The question here is which pressure gives Ba2SrO3 (Cmcm) a volume per atom of 18.21 Å³, to within 0.06 Å³. Calculations with HSE06, run in the unnamed plane-wave code, are used to answer it. We can perform runs at 0, 1.5, 3, 4.5 and 6 GPa, but at no other settings.

Starting at 0 GPa, the result is 19.24 Å³. Because pressure lowers the volume per atom, a result that is too high tells us which side to search next. The protocol takes 1.5 GPa and obtains 18.88 Å³. The last two runs, joined by a straight line, point to roughly 4.3 GPa. The closest setting that can be used is 4.5 GPa, and it yields 18.25 Å³. The deviation from the target is now within the tolerance. The search therefore ends after three runs.